**Tuning the ionisation energy of BiSbSe3 (single layer) by biaxial strain in its plane**

Target: an ionisation energy of 5.77 eV for BiSbSe3 (single layer), within 0.01 eV. Parameter: biaxial strain in its plane. Method: PBEsol in Quantum ESPRESSO 7.5. All calculations used geometries relaxed beforehand with PBE. Runs are limited to -1.2, 0, +1.2 and +2.4 %.

The first run, at +2.4 %, gives 5.90 eV. Starting from an end setting gave a result that is too high. The search therefore proceeds in the one direction left open, to +1.2 %, where the result is 5.85 eV. A straight line through the last two runs reaches the target at about -0.7 %. The nearest available setting is -1.2 %, which gives 5.71 eV. The linear estimate is -0.2 %. The next run is therefore at 0 %, and it gives 5.78 eV. The deviation from the target is within the tolerance, which ends the search.